# Finding the pressure at which Ta2C (CdI2 type) reaches the wanted volume per atom

This report tracks a search for the pressure that brings the volume per atom of Ta2C (CdI2 type) to 13.56 Å³ within 0.05 Å³, using PET-MAD-S 1.6 in UPET. The available settings are limited to 0, 5, 10, 15 and 20 GPa.

The first result, at 0 GPa, is 13.82 Å³. So far the result is too high, and pressure lowers the volume per atom. The search therefore moves to 5 GPa, giving 13.55 Å³.

The result meets the target of 13.56 Å³ within tolerance, and the search is complete. By interpolation, the value would be exactly 13.56 Å³ at about 4.81 GPa.